## Tuning the entropy at 298 K of BeTe (zinc blende) by share of Te replaced by S

The aim here is an entropy at 298 K of 21.1 J/(K·mol of atoms) for BeTe (zinc blende), accurate to 0.6 J/(K·mol of atoms), and the setting to vary is the share of Te replaced by S. All runs use PBEsol in Quantum ESPRESSO. It is worth stating the constraint explicitly: the only settings available for runs are 0, 25, 50, 75 and 100 %.

The first run, at 0 %, gives 26.3 J/(K·mol of atoms). With the first run at one end of the range and its value too high, there is only one direction left to search. 25 % comes next and yields 23.7 J/(K·mol of atoms).

A straight line through the last two runs reaches the target at about 50 %. The nearest available setting is 50 %, and it gives 21.1 J/(K·mol of atoms). This result is within the tolerance, so the search is finished.

Set out in sequence, the runs just described are as follows.

```
share replaced (%)  entropy at 298 K (J/(K·mol of atoms))
0                                                    26.3
25                                                   23.7
50                                                   21.1
```